Searching crystals of space group P4/mmm that contain oxygen for a target minimum direct gap

Which of 10 crystals of space group P4/mmm that contain oxygen has a minimum direct gap of 1.792 eV, within 0.050 eV? The minimum direct gap is calculated with optB88-vdW in SIESTA 5.4.2, one candidate at a time. Structural relaxation was done first, with r2SCAN, and the calculations here were run on the resulting structures. The mean atomic mass of each candidate is already known and is listed below.

| candidate | mean atomic mass (u) |
|---|---|
| SrZr2PbO6 | 57.3 |
| Ba2ZrSnO6 | 58.1 |
| Ba2ZrTiO6 | 51.0 |
| Ba3ZrTi2O9 | 49.5 |
| SrSn2PbO6 | 62.8 |
| LaYAl2O6 | 37.8 |
| Sr2ZrSnO6 | 48.1 |
| SrTi2PbO6 | 48.7 |
| KLaSn2O6 | 51.1 |
| TiPbSO2 | 63.8 |

For crystals of space group P4/mmm that contain oxygen, earlier results suggest that mean atomic mass and minimum direct gap move in opposite directions: a higher mean atomic mass usually means a smaller minimum direct gap. This is how the candidates are chosen.

We start with Ba3ZrTi2O9. Its minimum direct gap comes out as 1.979 eV. The result is too high. We move to a crystal with a higher mean atomic mass, KLaSn2O6 (51.1 u), which gives 1.791 eV. Since this lies within the tolerance, the search ends with this crystal.